# Finding the share of K replaced by Na that gives K5CuSb2 (R-3m) a chosen mean nearest-neighbour distance

Which share of K replaced by Na gives K5CuSb2 (R-3m) a mean nearest-neighbour distance of 3.14 Å, within 0.01 Å? Runs with PBEsol in GPAW 26.7.0 settle it. The search is limited to 0, 20, 60, 80 and 100 %, as runs at other settings are not possible.

At 100 % the result is 2.91 Å.

Starting at the extreme setting left a value that is too low. Every remaining setting lies on one side. The next run uses 80 % and gives 2.94 Å.

The direction holds, so the next run continues to 20 %. It gives 3.11 Å.

Still short of the target after a step in the right direction. At 0 % the result is 3.13 Å.

This meets the target of 3.14 Å within the tolerance, and the search ends after four runs.

The table gives every run from this text in the order it was made.

| share replaced (%) | mean nearest-neighbour distance (Å) |
|---|---|
| 100 | 2.91 |
| 80 | 2.94 |
| 20 | 3.11 |
| 0 | 3.13 |